# Selecting from crystals that contain palladium by mean nearest-neighbour distance

Which of 12 crystals that contain palladium has a mean nearest-neighbour distance of 2.8428 Å, within 0.0300 Å? The mean nearest-neighbour distance is calculated for one candidate at a time with PBE in VASP 6.6.1. Already available for all candidates is the mean atomic mass, listed here.

| candidate | mean atomic mass (u) |
|---|---|
| SrZrPd4Si4 (P4mm) | 71.69 |
| Li2AlPd (F-43m) | 36.82 |
| PdPtSiGe (P2_1) | 100.55 |
| Co2NiPdO4 (P2/m) | 43.37 |
| PdPtTe4 (C2/m) | 135.32 |
| AuPd (P4/nmm) | 151.69 |
| Y4AlPd4Bi (P4/m) | 101.73 |
| Co8Pd3Ir3 (P3m1) | 97.67 |
| Pd6Si2Ge (P-62m) | 85.26 |
| MgNiPd2O4 (C2/m) | 44.98 |
| CoPd (P4/mmm) | 82.68 |
| FePd3 (Pmmn) | 93.78 |

Earlier results for crystals that contain palladium show that those with a higher mean atomic mass mostly also have a larger mean nearest-neighbour distance. This guides the choice of candidates. A first calculation, for PdPtTe4, yields a mean nearest-neighbour distance of 2.7234 Å. Since the result is too low, the next candidate has a higher mean atomic mass. AuPd, with 151.69 u, gives 2.8226 Å. Since the result falls within the tolerance of the target, this crystal is the answer and the search ends.